**Finding the biaxial strain in the (0001) plane that gives MgZnO2 (P-6m2) a chosen strain normal to the plane**

Let's find the biaxial strain in the (0001) plane at which the strain normal to the plane of MgZnO2 (P-6m2) hits −0.845 %, within 0.200 %. We use VASP 6.6.1 with PBEsol for each run. The settings we can run are -2, -1, +1 and +2 %, and those are the only ones available to us.

At −2 %, our first calculation comes out at 1.921 %. The value so far is too high. We know that a crystal that is stretched in a plane usually gets thinner across it, so the next setting should be on the side this points to. That is −1 %, and it gives 0.931 %.

The linear estimate from the last two runs is about +0.8 %. We take +1 %, the nearest setting we have, which gives −0.878 %. This result is close enough to the target of −0.845 %, which ends the search.